Which of 8 crystals that contain phosphorus has a formation energy of −1.6271 eV/atom, within 0.0400 eV/atom? To answer this, the formation energy is calculated for one candidate at a time with PBEsol in VASP.

Each candidate's volume per atom, from earlier calculations, appears in the table below.

```
candidate	structure	volume per atom (Å³)
LiP2HO6	R32	6.74
Al3AsP2	C222_1	21.24
YNi2P2	I4/mmm	13.64
RbInPbP2	P-4m2	35.89
ZnBeGe2As2P2	C2	19.68
In3AsP2	P-4m2	26.31
AlSb2AsP2	P3m1	27.91
AlGa2In2As3P2	Cm	23.65
```

Among crystals that contain phosphorus, a larger volume per atom has mostly gone with a higher formation energy in earlier results. The choice of candidate follows this.

Calculation begins with Al3AsP2, which gives −0.5245 eV/atom. A smaller volume per atom is needed after this high result, and LiP2HO6, at 6.74 Å³, is calculated next, giving −1.6297 eV/atom. With this value inside the tolerance, the search is complete after two runs.